We look for a crystal among 14 crystals of four elements with a formation energy of −1.006 eV/atom. A result within 0.100 eV/atom counts. Each candidate is calculated on its own with r2SCAN+rVV10 in the unnamed code.

Earlier calculations give the mean nearest-neighbour distance for each candidate. They are listed in the table below.

| candidate | structure | mean nearest-neighbour distance (Å) |
|---|---|---|
| LiCoIrSi | R-3m | 2.36 |
| KMnAgCl6 | P312 | 2.42 |
| GeBiSbTe4 | R3m | 2.99 |
| AlCu2BS4 | I-4 | 2.07 |
| Hf2SiSnO8 | Cmm2 | 1.91 |
| SrCaCu2P2 | P-3m1 | 2.59 |
| TaPb2BiO6 | P4/mmm | 2.22 |
| Ti3SnPb2O9 | P-3m1 | 2.12 |
| LiWBiO6 | Imma | 2.00 |
| In4TeSe2S | P3m1 | 2.67 |
| KGe2BiO6 | I-42m | 2.02 |
| SbAs5Te7Se2 | P3m1 | 2.84 |
| Sr2HfGeO6 | Fm-3m | 2.08 |
| ScAlGa2O6 | P1 | 1.85 |

For crystals of four elements, earlier results show that the mean nearest-neighbour distance and the formation energy mostly rise together. So a larger mean nearest-neighbour distance points to a higher formation energy. I chose candidates with this in mind.

1. We start with Sr2HfGeO6. The result is −3.157 eV/atom.
2. The value is too low, so the next crystal needs a larger mean nearest-neighbour distance. We try SbAs5Te7Se2 (2.84 Å) and get −0.022 eV/atom.
3. The last two results give a linear estimate of about 2.60 Å for the mean nearest-neighbour distance. Among those left, SrCaCu2P2 is nearest, at 2.59 Å. It gives −0.982 eV/atom.

This result is within the tolerance, so the search is over. This is the crystal we wanted.